At what biaxial strain in the (100) plane does the band gap of BPO4 (I-4) come to 7.22 eV, within 0.02 eV? The runs below, done with PBEsol in Quantum ESPRESSO 7.5, answer this. I should say that runs are possible at 0, +1, +2 and +3 % and at nothing in between.

I started at 0 %, which gave 7.34 eV. Next comes +2 %, with a result of 7.12 eV. The reason for this choice is that the first run, at an end of the available settings, gave a value that was too high, which leaves only one side open. A linear estimate from the last two runs gives about +1.1 %. The next run was therefore at +1 %, the nearest available setting, with a result of 7.23 eV. This result is close enough to 7.22 eV, so no further runs are needed. The search took three runs in total.